Calculations with GFN1-xTB in tblite 0.8.0 are used to find out at which pressure the volume per atom of WSe2 (P6_3/mmc) equals 18.20 Å³, to within 0.03 Å³. No run can be made at settings other than 0, 0.5, 1, 1.5 and 2 GPa.

The search starts at 0.5 GPa, where the result is 18.67 Å³. So far the value is too high. It is known that pressure lowers the volume per atom, and this points to 1.5 GPa as the next setting. The run there returns 18.35 Å³.

From the last two runs, a linear estimate puts the target at about 1.97 GPa. The run is made at 2 GPa, the nearest available setting, and gives 18.21 Å³. This value matches 18.20 Å³ within the tolerance, which ends the search.